Our target is a density of 17.1 g/cm³ for Pd2Pt3 (R-3m), within 0.2 g/cm³. We vary the share of Pd replaced by Li and calculate each setting with PET-OMat-S in UPET. We restrict the search to 0, 25, 50, 75 and 100 %, since these are the only settings at which a run is possible.

A first calculation at 25 % gives 16.4 g/cm³. The value lies below the target. A single run gives no direction, so we add a second run at 0 %, which gives 17.2 g/cm³.

We are now within the tolerance, so no further run is needed. The search takes two runs in total. Between the runs, an interpolation places exactly 17.1 g/cm³ at about 3.1 %.